# Controlling the change in volume per atom of CaLaTi2O6 (Fm-3m) with the pressure: a worked exercise

Problem: at which pressure does the change in volume per atom of CaLaTi2O6 (Fm-3m) reach -3.1 %, within 0.1 %? We answer this with calculations using SevenNet-0 in SevenNet. The calculations are limited to the settings 1.5, 3, 4.5 and 6 GPa.

Step 1: run at 1.5 GPa. The value is -0.9 %. The first setting lies at the end of the range. Its value is too high. So the search continues on the one side that is left, with 3 GPa. This gives -1.7 %.

From the last two points, a straight line predicts the target at roughly 5.6 GPa. We choose 6 GPa, which is closest. The result is -3.2 %. This is within the tolerance. The search ends here.